To find a crystal among 12 crystals that contain boron with a volume per atom of 12.9 Å³ to within 0.3 Å³, sequential PBE+U calculations were carried out in VASP.

The table below gives the known mean atomic mass of each candidate.

| candidate | mean atomic mass (u) |
|---|---|
| Ba2CoB6O12 (R-3) | 28.1 |
| ScNiBO4 (Pmc2_1) | 25.5 |
| MnAgBO3 (C2/c) | 36.9 |
| MnCo3B4O12 (R-3) | 23.3 |
| Ba2NiB2O6 (C2/m) | 41.0 |
| MnFe2B2O6 (Pnnm) | 25.8 |
| GdOsB2 (Pnma) | 92.3 |
| HoB2 (P6/mmm) | 62.2 |
| Eu4BC4 (Pbam) | 74.1 |
| Eu2BN2F (Pnma) | 60.3 |
| Na2MnB2O6 (R-3) | 19.9 |
| MgCrB2O6 (R-3) | 19.4 |

Among crystals that contain boron, a higher mean atomic mass had mostly gone with a larger volume per atom in earlier results, and this was used to select the next candidate.

The search started with Na2MnB2O6 and obtained 10.2 Å³. To raise the result, we selected MnAgBO3, whose mean atomic mass of 36.9 u was higher, and obtained 12.2 Å³. From a straight line through the two latest results, the target was expected near a mean atomic mass of 42.9 u. We therefore calculated Ba2NiB2O6, with 41.0 u, and obtained 12.8 Å³. The calculation for Ba2NiB2O6 gave 12.8 Å³, which met the target of 12.9 Å³. In total, three runs were needed.